At which biaxial strain in the (001) plane does the volume per atom of ZrTiO4 (I-4m2) reach 13.05 Å³, within 0.02 Å³? We answer this with rigid-ion Morse calculations in LAMMPS. The available runs cover -1, 0, +1 and +2 % and no other settings.

A first run at 0 % returns 12.91 Å³. The current result is too low, and stretching a crystal usually gives it more volume. The next run therefore uses +1 % and yields 13.05 Å³. This value falls within the tolerance, and the search concludes.